## Tuning the minimum direct gap of HfSiGe2O8 (Pm) by biaxial strain in the (001) plane

At which biaxial strain in the (001) plane does the minimum direct gap of HfSiGe2O8 (Pm) reach 1.715 eV, within 0.009 eV? We answer this with calculations using PBEsol in SIESTA. Only the following settings can be used in a run: -1.6, -0.8, 0, +0.8 and +1.6 %.

Run 1 is at 0 % and gives 1.615 eV.

The result is too low, and one point does not give a direction. A second run at -1.6 % gives 1.721 eV.

This meets the target: at -1.6 %, the result is 1.721 eV.